**A worked example: pressure and the lattice parameter a of Ge2C3 (R-3m)**

Our question: at what pressure does the lattice parameter a of Ge2C3 (R-3m) reach 2.895 Å, within 0.002 Å? We answer it with rVV10 calculations in the unnamed code. Runs are possible at 0, 1.5, 3 and 4.5 GPa, and at no other setting.

The first run is at 0 GPa. It gives 2.908 Å.

Physics tells us that pressure usually shortens the lattice parameters. The value is too high, so we step to 3 GPa. The result is 2.885 Å.

A linear estimate from the last two runs puts the target near 1.7 GPa. We take the closest setting we have, 1.5 GPa. The result is 2.896 Å.

This is close enough to the target of 2.895 Å. We stop here.